Calculations with PBEsol+D3(BJ), run in GPAW 26.7.0, are used here to find the pressure that brings the lattice parameter a of La2O3 (P-3m1) to 3.863 Å within 0.002 Å. Runs are possible at 0, 2.5, 5, 7.5 and 10 GPa, and at no other settings.

The first run, at 0 GPa, gives 3.894 Å. It is well established that pressure usually shortens the lattice parameters. Given that the current value is too high, 5 GPa is the natural next choice, and it yields 3.873 Å. The last two points, joined by a straight line, suggest about 7.4 GPa. Taking the nearest setting, 7.5 GPa, the result is 3.864 Å. That meets the target within the tolerance, so no further runs are needed.